Here is how I found the pressure at which CaS (rock salt) has a volume per atom of 21.522 Å³, to within 0.060 Å³. All runs were done with PBEsol+D3 in SIESTA. Runs are possible only at 0, 1, 2 and 3 GPa, so that is the set of settings to choose from.

The first setting was 1 GPa, with a result of 21.659 Å³. The value so far was too high, and since pressure lowers the volume per atom, the next setting had to lie on the side that corrects this. I chose 2 GPa, which gave 21.346 Å³. The search ended without a match. The target of 21.522 Å³ lies between the results for the neighbouring settings 1 GPa and 2 GPa, but neither comes within the tolerance. 1 GPa is the closer one, giving 21.659 Å³. Interpolating linearly between the two, the target would be reached at about 1.4 GPa.